For Pb2TeS (P4/mmm), the question is at which strain along [100] under uniaxial stress the volume per atom reaches 31.543 Å³, within 0.020 Å³. Calculations with PBE in GPAW 26.7.0 answer it one run at a time. Only the following settings can be computed: -1.5, -0.75, 0, +0.75 and +1.5 %.

We begin at −0.75 %, which gives 31.365 Å³. It is known that stretching a crystal usually gives it more volume. Because the result obtained so far is too low, the next run uses 0 %, and it yields 31.460 Å³. The last two points, joined by a straight line, suggest about +0.66 %. So the next run is at +0.75 %, the nearest setting, with a result of 31.555 Å³. With this, the target of 31.543 Å³ is met within the tolerance, and no further runs are needed.